# Locating the target change in volume per atom in a screen of point defects in crystals that contain arsenic

The task is to find, among 14 point defects in crystals that contain arsenic, one with a change in volume per atom of 2.48 % within 0.10 %. The change in volume per atom is calculated with r2SCAN in VASP, candidate by candidate.

The distance to the site's neighbours of each candidate is known from earlier calculations:

| candidate | crystal structure | defect | mean distance to neighbours (Å) |
|---|---|---|---|
| Al3GaBiAs3 | R3m | Sn-doped, cell of 32 atoms | 2.67 |
| Al7GaAs8 | P-4m2 | Pb-doped, cell of 32 atoms | 2.76 |
| Ga2AsP | Cm | 5.56% Sn | 2.56 |
| NaBeAs | P6_3/mmc | B-doped, cell of 24 atoms | 2.11 |
| MgSnAs2 | I-42d | Ga-doped, cell of 32 atoms | 2.50 |
| Ga6As5P | P3m1 | Zn-doped, cell of 36 atoms | 2.42 |
| InAs | zinc blende | Sr-doped, cell of 32 atoms | 2.94 |
| In3AsP2 | P-3m1 | 16.7% Cd | 2.80 |
| Ga6SbAs5 | P3m1 | In-doped, cell of 36 atoms | 2.62 |
| Al4Ga2As3P3 | Pm | S-doped, cell of 24 atoms | 2.45 |
| SrIn2As2 | P6_3/mmc | Si-doped, cell of 30 atoms | 2.62 |
| Al3In2AsP4 | R3m | Mg-doped, cell of 40 atoms | 2.49 |
| Al4GaInAs6 | C222 | S-doped, cell of 24 atoms | 2.46 |
| BaRh2As2 | I4/mmm | Si-doped, cell of 25 atoms | 2.35 |

Earlier results show that for point defects in crystals that contain arsenic the distance to the site's neighbours and the change in volume per atom mostly rise together: a larger distance to the site's neighbours, a larger change in volume per atom. The choice follows this rule.

We start with Zn-doped Ga6As5P. Its change in volume per atom comes out as -0.30 %. Too low. We move to a larger distance to the site's neighbours and take In3AsP2 with 16.7% Cd (2.80 Å), which gives -0.45 %. The result for In3AsP2 with 16.7% Cd moved away from the target, against the rule of thumb, so distance to the site's neighbours is not all that counts. The search continues. Since the value is too low, we pick Sr-doped InAs, whose distance to the site's neighbours is larger at 2.94 Å. The result is 2.55 %. That matches the target of 2.48 %, so this crystal is the one sought. The search ends after three runs.